Selection from crystals that contain molybdenum on the basis of formation energy

The aim was to find which of 13 crystals that contain molybdenum has a formation energy of -1.542 eV/atom to within 0.070 eV/atom. Candidates were calculated one after another with Quantum ESPRESSO at the PBE level.

Values of the mean nearest-neighbour distance are available from earlier calculations for all candidates and are collected in the following table.

| candidate | mean nearest-neighbour distance (Å) |
|---|---|
| MoN (rock salt) | 2.166 |
| MnMoO4 (Cmmm) | 1.959 |
| W2MoSi5Ge (Cm) | 2.607 |
| Mo2GeC (P-6m2) | 2.316 |
| CrMoO6 (P4/mmm) | 1.830 |
| RuMoN2 (P6_3/mmc) | 2.146 |
| TaIn6Mo (P4/mmm) | 2.990 |
| NbMo5N6 (P-3m1) | 2.182 |
| TiMoN (C2) | 2.047 |
| Hf2Ti3Mo3N8 (Pm) | 2.112 |
| VMo2B6 (R-3m) | 1.948 |
| AlCoMo2 (F-43m) | 2.636 |
| RuMoN2 (P-3m1) | 2.161 |

Earlier results for crystals that contain molybdenum show that those with a larger mean nearest-neighbour distance mostly have a higher formation energy. This trend was used to guide the choice of candidates.

1. The search was started with Hf2Ti3Mo3N8, giving -1.155 eV/atom.
2. Since the value exceeded the target, VMo2B6, with a smaller mean nearest-neighbour distance of 1.948 Å, was calculated next, yielding -0.436 eV/atom.
3. With VMo2B6, the result departed from the target despite the rule of thumb, so the mean nearest-neighbour distance is evidently not decisive on its own. The search was then continued. A crystal with a smaller mean nearest-neighbour distance was required, since the result was too high. For CrMoO6, with 1.830 Å, the calculation yielded -1.514 eV/atom.

This crystal is therefore the one that was sought, and the search was ended.